### Search for a target effective hole mass in a set of crystals of space group C2 that contain oxygen

Which of 14 crystals of space group C2 that contain oxygen has an effective hole mass of 2.667 mₑ, within 0.050 mₑ? The effective hole mass is calculated for one candidate at a time with PBE in VASP.

The table below lists the band gap of each candidate, taken from previous calculations.

| candidate | band gap (eV) |
|---|---|
| Zr6TiGeO16 | 3.5 |
| LaLuTa2O8 | 4.0 |
| Na2TaNbO6 | 3.9 |
| ScInSi2O7 | 3.5 |
| Si3CO8 | 5.8 |
| LuYTa2O8 | 4.1 |
| Si2CO6 | 6.1 |
| Si2TeO3 | 2.7 |
| LaB3O6 | 4.8 |
| SrCdAg4O4 | 0.5 |
| TaNbAg2O6 | 1.5 |
| MgHfSi2O7 | 4.8 |
| Na2AlInSi4O12 | 4.2 |
| TiMoBi2O8 | 1.8 |

Previous calculations on crystals of space group C2 that contain oxygen show that a larger effective hole mass is mostly found together with a larger band gap. The next candidate is chosen with this in mind. The first candidate is Si2TeO3, with an effective hole mass of 1.455 mₑ. Being too low, the last result points to a larger band gap. Si3CO8, with 5.8 eV, is calculated next and gives 2.250 mₑ. The last value being too low, Si2CO6 follows, with a larger band gap of 6.1 eV. It returns 2.696 mₑ. This is the crystal that was sought, and the search ends here.